At which biaxial strain in the (0001) plane does the density of Ti3NiCu2S8 (R-3m) reach 3.917 g/cm³, within 0.006 g/cm³? Runs with CHGNet 0.3.0 in the chgnet package answer this. Runs are restricted to -1.6, -0.8, 0, +0.8 and +1.6 %, and the search is confined to these settings.

The search begins at −1.6 %, with a result of 4.038 g/cm³.

It is known that stretching a crystal usually lowers its density. Because the current value is too high, the next run used −0.8 % and obtained 4.010 g/cm³.

The last two runs, joined by a straight line, point to about +1.86 %. At +1.6 %, the nearest available setting, the result is 3.918 g/cm³.

That result is within the tolerance, and the search stops after three runs.